We search 9 crystals of space group P1 for a band gap of 0.68 eV, with a tolerance of 0.10 eV. Candidates are calculated one by one using r2SCAN in the unnamed plane-wave code. The crystal structures were relaxed with PBEsol before these calculations.

Each candidate's mean atomic mass is already available. The table lists it.

| candidate | mean atomic mass (u) |
|---|---|
| Ni4Bi3AsP4 | 88.38 |
| Mg3ZnSi4N8 | 22.67 |
| SiGe2SnO8 | 35.00 |
| Si8Ge3Sn | 46.77 |
| Cs4ZrHfI7Br5 | 116.07 |
| In4B2As5P | 73.87 |
| Si8GeSn3 | 54.45 |
| ZrHf2Si3N8 | 46.04 |
| Ge6Se7S5 | 63.83 |

Among crystals of space group P1, a higher mean atomic mass has mostly gone with a smaller band gap in earlier results. The search uses this to choose candidates.

We start with Si8GeSn3 and obtain a band gap of 0.51 eV.

The value is too low. Si8Ge3Sn, with a lower mean atomic mass of 46.77 u, comes next and gives 0.64 eV.

This is the crystal the search was looking for.